Searching crystals that contain sulfur for a target band gap

This search goes through 11 crystals that contain sulfur to find one with a band gap of 1.59 eV within 0.02 eV. Candidates are calculated one by one using HSE06@PBE in GPAW. Before running these calculations, we relaxed all structures with r2SCAN+rVV10.

The following table gives the known mean atomic mass for each candidate.

| candidate | structure | mean atomic mass (u) |
|---|---|---|
| PbSnS2 | P3m1 | 97.5 |
| Mo4Te4Se3S | Cm | 96.9 |
| BePbS2 | P3m1 | 70.1 |
| SnPbSeS | Amm2 | 109.2 |
| WMo3Se3S5 | Pm | 72.4 |
| Ge4Se3S | P-1 | 69.9 |
| Mo4Te5SeS2 | Cm | 97.1 |
| W4TeSe3S4 | Pm | 102.3 |
| Ge4TeSeS2 | Pm | 70.2 |
| Ge2Sn2Se3S | Pm | 81.5 |
| Ge2SeS | P1 | 64.1 |

Earlier results for crystals that contain sulfur show that those with a higher mean atomic mass mostly have a smaller band gap. We use this to guide the choice.

The first candidate is PbSnS2, and its band gap comes out as 1.17 eV. The value is below the target, so we go to a lower mean atomic mass. Ge4Se3S, with 69.9 u, gives 1.42 eV. That is too low, so we move to a crystal with a lower mean atomic mass: Ge2SeS, at 64.1 u. It gives 1.58 eV. Its value is close enough to 1.59 eV, which makes it the crystal we wanted. The search took three runs.